### A crystal with a given longitudinal speed of sound among crystals that contain hafnium

Task: find which of 11 crystals that contain hafnium has a longitudinal speed of sound of 5.21 km/s within 0.09 km/s, calculating the longitudinal speed of sound with MACE-MPA-0 in MACE for one candidate at a time.

Each candidate's mean nearest-neighbour distance, taken from earlier calculations, is listed below.

```
candidate,structure,mean nearest-neighbour distance (Å)
Hf2GeSnO8,Cmm2,1.9937
ZrHfCoP,P2_1/m,2.4859
Zr2HfSiO8,Cmm2,1.9429
Hf4Ni7Ge6,Im-3m,2.5321
ZrHfNb2O8,P2,2.0184
ZrHf5N6,P-6m2,2.2682
Hf5B4N,R-3m,2.3856
Hf2SiN4,Cc,1.8740
ZrHfCo4Si4,C2/m,2.3700
ZrHf3O8,P1,2.0817
Hf2Nb2MoC5,R-3m,2.2586
```

Earlier results for crystals that contain hafnium show that those with a larger mean nearest-neighbour distance mostly have a lower longitudinal speed of sound. This guides the choice.

1. First: ZrHf3O8, giving 6.06 km/s.
2. To come down, the search turns to a larger mean nearest-neighbour distance: ZrHf5N6 (mean nearest-neighbour distance 2.2682 Å) yields 6.06 km/s.
3. Above the target, so a larger mean nearest-neighbour distance is needed: Hf4Ni7Ge6, at 2.5321 Å, gives 5.00 km/s.
4. The last two results, joined by a straight line, point to a mean nearest-neighbour distance near 2.4798 Å. ZrHfCoP, at 2.4859 Å, comes nearest and gives 5.00 km/s.
5. Too low, hence Hf5B4N, with mean nearest-neighbour distance 2.3856 Å, which is smaller. It gives 5.20 km/s.

Hf5B4N gives 5.20 km/s and meets the target. Total: five runs.